**Adjusting the biaxial strain in the (100) plane to set the volume per atom of HfSi (Pnma)**

The task here is to find the biaxial strain in the (100) plane at which the volume per atom of HfSi (Pnma) comes to 17.419 Å³, within 0.040 Å³. We answer it by calculation with PET-OMat-S in UPET. Calculations are available only at the following settings: -1.2, 0, +1.2 and +2.4 %.

The first run, at 0 %, gives 17.172 Å³. It helps here to recall that stretching a crystal usually gives it more volume. The value obtained so far is too low, so the next run uses +2.4 %, on the side this indicates, and yields 17.671 Å³. A linear estimate from the last two runs places the target near +1.2 %. We take the nearest available setting, +1.2 %, and obtain 17.418 Å³. The target of 17.419 Å³ is thus met within the tolerance, and the search ends.

It is useful to see the whole sequence at once, and the table below gives each run in the order in which it was made.

```
strain (%)  volume per atom (Å³)
0                         17.172
2.4                       17.671
1.2                       17.418
```